**Minimum direct gap as a selection criterion for crystals of two elements**

Which of 8 crystals of two elements has a minimum direct gap of 2.11 eV, within 0.08 eV? The minimum direct gap is calculated with HISS in the unnamed code, one candidate at a time. All calculations used structures previously relaxed with r2SCAN+D3(BJ). Known mean atomic masses of the candidates:

| candidate | structure | mean atomic mass (u) |
|---|---|---|
| WSe2 | R3m | 113.9 |
| WSe2 | P6_3/mmc | 113.9 |
| WSe2 | P6_3mc | 113.9 |
| SiS | Cmc2_1 | 30.1 |
| Sn2O3 | C2/m | 57.1 |
| HC2 | P2_1/c | 8.3 |
| NiO2 | P6_3mc | 30.2 |
| Bi2Te3 | R-3m | 160.2 |

For crystals of two elements, earlier results suggest that a higher mean atomic mass usually comes with a smaller minimum direct gap, so the choice follows that trend. First, NiO2 is calculated, with a minimum direct gap of 3.34 eV. The last value is too high. Choosing a higher mean atomic mass leads to WSe2 (R3m), with a mean atomic mass of 113.9 u, which gives 2.10 eV. Its result lies within the tolerance, so this is the crystal that was looked for.